Setting the Fermi velocity of CoPtO2 (R-3m) by biaxial strain in the (0001) plane

This search finds the biaxial strain in the (0001) plane that gives CoPtO2 (R-3m) a Fermi velocity of 5.255 ×10⁵ m/s, within 0.006 ×10⁵ m/s. Each run is a PBE calculation in VASP. Calculations are available only at -2.25, -1.5, -0.75 and 0 %.

Run one, at -0.75 %: 5.369 ×10⁵ m/s.

The value lies above the target. With one point the direction is unknown, so a second run follows at -1.5 %, giving 5.351 ×10⁵ m/s.

Still short of the target after a step in the right direction. Going on to -2.25 % gives 5.253 ×10⁵ m/s.

That result meets the target of 5.255 ×10⁵ m/s within the tolerance. The search stops after three runs.

Between the runs, interpolation gives about -2.235 % for a value of exactly 5.255 ×10⁵ m/s.